The question was what biaxial strain in the (001) plane brings the volume per atom of Al4Ni3Ag (Cmmm) to 13.230 Å³, give or take 0.020 Å³. I searched for the answer with CHGNet 0.3.0 in the chgnet package. The settings available to me are -1.5, -0.75, 0, +0.75 and +1.5 %, and nothing in between.

The first calculation was at 0 %. It came out at 13.150 Å³. The last result was too low, and since stretching a crystal usually gives it more volume, +0.75 % was the sensible next setting. That run gave 13.231 Å³. This meets the target of 13.230 Å³ within the tolerance, and I ended the search after two runs.